At which biaxial strain in the (010) plane does ZrTi3O8 (C222) reach a mean nearest-neighbour distance of 1.954 Å, within 0.003 Å? We determine this by PBE calculations with ABINIT. No settings other than -1.5, 0, +1.5 and +3 % can be used for a run.

At -1.5 %, the first calculation gives 1.934 Å.

Known from physics: stretching a crystal usually moves its atoms apart. With the current value too low, the search moves to 0 % and obtains 1.954 Å.

This lies within the tolerance around the target of 1.954 Å, so the search ends after two runs.